# Matching a required volume per atom within a set of crystals that contain tin

The search covers 8 crystals that contain tin and stops at one whose volume per atom is 19.92 Å³, within 0.50 Å³. Calculations use PET-OMat-S in UPET, one candidate per run.

Already known for every candidate is the mean atomic mass, listed here:

```
candidate          mean atomic mass (u)
Si5Ge6Sn (Pm)                     57.91
AgSnN (P6_3mc)                    80.20
ZrSnO4 (Pnc2)                     45.66
CoNi2Sn2S2 (C2/m)                 68.27
HfSn2N4 (P2_1/m)                  67.42
Ge3SnO8 (Immm)                    38.72
Ge2Sn (C2/m)                      87.99
MgSnN2 (R-3m)                     42.76
```

Among crystals that contain tin, a higher mean atomic mass mostly goes with a larger volume per atom, according to earlier results. This guides the choice of candidates.

1. The first run, for ZrSnO4, yields a volume per atom of 12.57 Å³.
2. Too low. The next candidate, HfSn2N4, has a higher mean atomic mass of 67.42 u and gives 16.77 Å³.
3. A straight line through the last two results puts the target at a mean atomic mass of about 83.74 u. Of the remaining candidates, AgSnN comes nearest, at 80.20 u, and gives 16.94 Å³.
4. The result is too low, so the next candidate has a higher mean atomic mass: Ge2Sn, with 87.99 u. It gives 27.88 Å³.

The search ends without a match. Based on the results so far and the rule that guided the search, the wanted crystal should have a mean atomic mass between 80.20 u and 87.99 u, but none of the untried candidates falls in this range. The closest result came from AgSnN, with 16.94 Å³.